From a set of 12 crystals of space group R-3m that contain phosphorus, a crystal with a density of 5.950 g/cm³, within 0.200 g/cm³, is to be found by successive MACE-MPA-0 calculations with MACE.

The following table gives the mean atomic mass of each candidate, which is known in advance.

<table>
<tr><th>candidate</th><th>mean atomic mass (u)</th></tr>
<tr><td>Al2PN</td><td>25</td></tr>
<tr><td>Sc5PN4</td><td>31</td></tr>
<tr><td>GaInP2</td><td>62</td></tr>
<tr><td>Ga2SbP</td><td>73</td></tr>
<tr><td>Ga2AsP</td><td>61</td></tr>
<tr><td>BP</td><td>21</td></tr>
<tr><td>AuPO2</td><td>65</td></tr>
<tr><td>GaP</td><td>50</td></tr>
<tr><td>Li4CdP2</td><td>29</td></tr>
<tr><td>MgGa2P2</td><td>45</td></tr>
<tr><td>Hg2PBr</td><td>128</td></tr>
<tr><td>YZnPO</td><td>50</td></tr>
</table>

Among crystals of space group R-3m that contain phosphorus, a higher density has mostly been found together with a higher mean atomic mass in earlier work. The selection is guided accordingly.

For Ga2AsP, chosen as the starting candidate, the density is found to be 5.718 g/cm³. As the result is too low, GaInP2 is calculated next, its mean atomic mass of 62 u being higher. It yields 5.435 g/cm³. This result for GaInP2 runs counter to the rule of thumb, so the mean atomic mass cannot be the sole determining factor. The search continues with the remaining candidates. A higher mean atomic mass is sought next because the value is too low, and Ga2SbP, with a mean atomic mass of 73 u, gives 5.963 g/cm³. This crystal is therefore the one sought, and the search was ended after three runs.